To find where the work function of Ta2VC3 (Immm) comes to 3.44 eV, within 0.02 eV, we vary the thickness of a film with (010) faces and calculate each setting with r2SCAN in the unnamed plane-wave code. Each candidate setting must come from this list: 4.4, 6.5, 8.7 and 10.9 Å.

A first calculation at 8.7 Å yields 3.67 eV. That is too high, and one run does not show which way to go, so we try 10.9 Å. It gives 3.79 eV. Wrong direction. We switch to the other side with 6.5 Å and obtain 3.63 eV. That step helped but fell short, and the next run goes further, to 4.4 Å, yielding 3.43 eV. The value falls inside the tolerance around the target, which ends the search after four runs.